## A worked example: biaxial strain in the (0001) plane and the volume per atom of YSc2N3 (P-3m1)

Here we search for one setting. What biaxial strain in the (0001) plane brings the volume per atom of YSc2N3 (P-3m1) to 12.05 Å³? We accept any result within 0.04 Å³. The runs use MACE 0.3.16 with MACE-MPA-0. The answer must come from the settings we can actually run. Those are -4.5, -3, -1.5 and 0 %, and only those.

We begin with a run at 0 %. It returns 12.63 Å³. We are too high at the moment. Recall that stretching a crystal usually gives it more volume. This points us to -1.5 %, which gives 12.33 Å³. Draw a straight line through the last two runs. It reaches the target at about -2.9 %. The nearest available setting is -3 %. It gives 12.03 Å³. This is close enough to the target of 12.05 Å³. We stop here.

For reference, the next table repeats each run from the text above, in the sequence in which the runs were carried out.

```
strain (%)  volume per atom (Å³)
0                          12.63
-1.5                       12.33
-3                         12.03
```